**Which of the crystals that contain arsenic meets a target band gap**

One at a time, 15 crystals that contain arsenic are calculated with HSE03 in VASP until one reaches a band gap of 0.842 eV, within 0.060 eV. Before these calculations, all structures had been relaxed with PBE.

The candidates and their known mean atomic masses:

```
candidate            mean atomic mass (u)
Al2In3As4P (Cm)                     72.91
PtAs2 (Pa-3)                       114.97
In3AsP2 (P3m1)                      80.22
Al5As3P2 (R3m)                      42.16
AlGa6InAs8 (Pm)                     72.47
Rb6BiAs (P4/mmm)                    99.59
Ga8AsP7 (F-43m)                     53.10
In3AsP2 (I-4m2)                     80.22
AlIn3As4 (P-43m)                    83.89
Al2In2SbAs2P (Pmm2)                 73.27
MgSiAs2 (Pna2_1)                    50.56
GaAs (wurtzite)                     72.32
Al3Sb2As (P3m1)                     66.56
RbHg4As3 (P4/mmm)                  139.07
In4AsP3 (P-43m)                     78.39
```

For crystals that contain arsenic, earlier results show mean atomic mass and band gap mostly moving in opposite directions. A higher mean atomic mass therefore points to a smaller band gap. Candidate one is RbHg4As3, at 0.000 eV. Too low, so the search moves to a lower mean atomic mass and takes Rb6BiAs (99.59 u), which yields 0.369 eV. A linear estimate gives a mean atomic mass of about 48.98 u for the target. Among those left, MgSiAs2 with 50.56 u is closest, and its value is 1.894 eV. By a linear estimate from the last two results, the target lies near a mean atomic mass of 84.38 u. The closest candidate left is AlIn3As4 (83.89 u), which yields 0.582 eV. The last two results, joined by a straight line, place the target at a mean atomic mass of about 77.28 u. In4AsP3, at 78.39 u, is nearest and gives 0.786 eV. That matches the target of 0.842 eV, so this is the crystal sought. The search ends after five runs.